### CsAuBr3 (I4/mmm): adjusting share of Br replaced by I to reach a prescribed density

This search seeks the share of Br replaced by I for which CsAuBr3 (I4/mmm) has a density of 5.416 g/cm³, with a tolerance of 0.005 g/cm³. Each run is an r2SCAN calculation performed in VASP 6.6.1. Within this study, a crystal can be evaluated at 0, 25, 58.3, 83.3 and 100 % only.

Starting at 58.3 %, one obtains 5.509 g/cm³. As the result exceeds the target and its dependence on the setting is not yet known, a second point is taken at 83.3 %, which gives 5.510 g/cm³.

As the value moved away from the target, the setting is changed in the opposite direction, to 25 %. This yields 5.463 g/cm³. The last step moved in the right direction but not far enough. The next run is therefore made further on, at 0 %, and gives 5.417 g/cm³. This agrees with the target of 5.416 g/cm³ within the tolerance, and the search ends after four runs.